The formation energy of crystals that contain bromine and a search for a set value

Which of 11 crystals that contain bromine has a formation energy of -1.5046 eV/atom, within 0.0500 eV/atom? The formation energy is calculated with PET-OMat-S in UPET 0.3.1, one candidate at a time. Before the search, the mean nearest-neighbour distance of each candidate is known from previous calculations, as listed below.

```
candidate     structure  mean nearest-neighbour distance (Å)
CoNiPBr            P3m1                                 2.24
Ca2Mg2As2IBr       Pmm2                                 2.73
Cs2Sn2Br3Cl3       P4mm                                 3.07
MgCuBiBr         P4/mmm                                 2.73
Li6Br3N            I4/m                                 2.15
K2CuBr2Cl          P3m1                                 2.96
Cu2Br3             R-3c                                 2.60
CuAgBr2            P3m1                                 2.52
KGe2Br5          I4/mcm                                 2.71
Rb2Sn4Br5Cl5         Cm                                 2.82
Cs2GePbBr6       P4/mmm                                 3.09
```

Guide for the search: in earlier results for crystals that contain bromine, a larger mean nearest-neighbour distance mostly came with a lower formation energy. We start with Cu2Br3 and obtain -0.3760 eV/atom. The value exceeds the target. A crystal with a larger mean nearest-neighbour distance is next, Cs2Sn2Br3Cl3 with 3.07 Å, and it gives -1.4904 eV/atom. This crystal is the one sought, and the search ends.